### Picking a crystal from lead-doped crystals by its substitution energy

Using MACE-MPA-0+D3(BJ) in MACE 0.3.16, we calculate the substitution energy of 9 lead-doped crystals one by one until a value of 2.126 eV, within 0.100 eV, turns up.

The candidates and their distance to the site's neighbours, as found in earlier calculations, are these:

```
candidate	crystal structure	defect	mean distance to neighbours (Å)
Al2In3As5	R3m	Pb-doped, cell of 40 atoms	2.717
Ga3InSe4	P3m1	Pb-doped, cell of 32 atoms	2.698
AlPO4	C222_1	Pb-doped, cell of 24 atoms	2.281
AlGa3As2P2	Cm	Pb-doped, cell of 32 atoms	2.646
Li16Nb2N8O	R-3	Pb-doped, cell of 27 atoms	2.778
BiSI	Pnma	Pb-doped, cell of 24 atoms	2.873
GaAlAs2	P3m1	Pb-doped, cell of 48 atoms	2.667
GaAgTe2	I-42d	Pb-doped, cell of 32 atoms	3.098
Bi5SbSe6	P3m1	Pb-doped, cell of 36 atoms	3.074
```

For lead-doped crystals, earlier results show that the substitution energy is mostly lower where the distance to the site's neighbours is larger. We let this guide the search.

The calculation for Pb-doped GaAgTe2, our first candidate, gives a substitution energy of 0.696 eV.

Because the result is too low, Pb-doped BiSI is calculated next. Its distance to the site's neighbours of 2.873 Å is smaller, and it yields 0.057 eV.

The result for Pb-doped BiSI moved away from the target, against the rule of thumb, so the distance to the site's neighbours is not all that counts. The search goes on. Because the result is too low, Pb-doped AlGa3As2P2 is calculated next. Its distance to the site's neighbours of 2.646 Å is smaller, and it yields 2.085 eV.

This crystal meets the target, and the search ends after three runs.